We look for the biaxial strain in the (001) plane that brings the density of SiGeSn2O8 (Cmm2) to 6.130 g/cm³, allowing a deviation of 0.010 g/cm³. Each run uses PBE in VASP 6.6.1. The available settings are -1, 0, +1 and +2 %, and no other values can be run.

At +1 %, the first calculation gives 5.965 g/cm³. It is known that stretching a crystal usually lowers its density. Since the value so far is too low, this points the search toward 0 %, and that setting gives 6.050 g/cm³. A linear estimate based on the last two runs gives about −0.9 %. Running at the nearest setting, −1 %, yields 6.135 g/cm³. Since this value lies within the tolerance, no further run is needed.

Every calculation mentioned above appears in the table below, listed in the order it was run.

```
strain (%)  density (g/cm³)
1                     5.965
0                     6.050
−1                    6.135
```